We searched for the strain along [111] under uniaxial stress that brought the transverse strain of TaV2 (cubic Laves) to -0.617 %, within 0.070 %, using PBEsol calculations performed with VASP. The grid of settings comprised -1.6, -0.8, +0.8 and +1.6 % only.

At -1.6 %, the initial calculation yielded 0.682 %.

The run so far had given a value that was too high. The next setting, +0.8 %, was taken on the side indicated because a crystal that is stretched in one direction usually shrinks across it. It yielded -0.337 %.

From the last two points, a linear estimate put the target at roughly +1.46 %. The closest setting, +1.6 %, was used next and gave -0.655 %.

The result met the target of -0.617 % within the tolerance, so no further runs were made.